We look for a crystal with a band gap of 1.32 eV, within 0.05 eV, among 10 crystals that contain bismuth. Each candidate is calculated separately with LDA (VWN), using FLEUR MaX-R8.1. Structural relaxation was carried out in advance with PBEsol, and the values were calculated for those structures.

For all candidates, the mean atomic mass is known in advance, as shown below.

| candidate | structure | mean atomic mass (u) |
|---|---|---|
| GaInBiAs | Pmm2 | 117.1 |
| RbBiTe2 | R-3m | 137.4 |
| RbBiSe2 | R-3m | 113.1 |
| RbBiS2 | R-3m | 89.6 |
| NaBiS2 | R-3m | 74.0 |
| BaAuBi | P6_3/mmc | 181.1 |
| InBi2N3 | Immm | 95.8 |
| BiF3 | Pnma | 66.5 |
| BiAs | R3m | 142.0 |
| BiP | zinc blende | 120.0 |

Among crystals that contain bismuth, a higher mean atomic mass has mostly gone together with a smaller band gap in earlier results, and the search uses this as a guide. We begin with RbBiSe2, for which the calculation gives 0.99 eV. The result lies below the target, so the next choice is RbBiS2, with a lower mean atomic mass of 89.6 u. This gives 1.26 eV. A straight line through the last two results puts the target at a mean atomic mass of about 84.4 u. Of the candidates left, NaBiS2 (74.0 u) comes nearest, and it gave 1.34 eV. This is the crystal the search was looking for, so no further candidates need to be checked.